Biaxial strain in the (001) plane needed for a given in-plane stress in Si (Ia-3)

Question: at which biaxial strain in the (001) plane does the in-plane stress of Si (Ia-3) reach −4.43 GPa, within 0.40 GPa? Calculations with SCC-DFTB in DFTB+ answer it. Only the settings -2, -1, +1 and +2 % are available for runs.

At +1 % the first run gives 2.14 GPa. So far the value is too high, and more stretching needs more tensile stress. Hence the next run uses −1 %. Result: −2.26 GPa.

A straight line through the last two runs reaches the target at about −2.0 %. The nearest available setting is −2 %, which gives −4.67 GPa. This lies within the tolerance of the target, so no further run is needed. Total: three runs.